My goal was a lattice parameter a of 6.19 Å for TiNiGe (Pnma), within 0.01 Å, by adjusting the pressure. I did the calculations in CP2K at the PBE level. I can't choose the setting freely. The runs can be done at 0, 3, 6 and 9 GPa and at no other values.

My first run, at 0 GPa, gave 6.28 Å. The last result was too high, and since pressure usually shortens the lattice parameters, 6 GPa was the sensible next setting. That run gave 6.19 Å. This is close enough to 6.19 Å, and the search ended with that run.